Target: a volume per atom of 21.30 Å³ for BaAlGeH (P3m1), within 0.03 Å³. Parameter: share of Ge replaced by Si. Method: PBE in Quantum ESPRESSO 7.5. Calculations are available only at the following settings: 0, 33.3, 66.7 and 100 %.

The search starts at 66.7 %, with a result of 21.40 Å³. Too high. With a single point the direction is undetermined, so 33.3 % is tried next and gives 21.56 Å³. The linear estimate is 88 %. The next run is therefore at 100 %, and it gives 21.23 Å³. The target of 21.30 Å³ falls between the results for 66.7 % and 100 %, which are neighbouring settings, but neither result is within the tolerance. No available setting meets the target. The nearest result is 21.23 Å³, from 100 %. A straight line between the two results gives 21.30 Å³ at about 86 %.

The following table lists all runs in chronological order.

```
share replaced (%)  volume per atom (Å³)
66.7                               21.40
33.3                               21.56
100                                21.23
```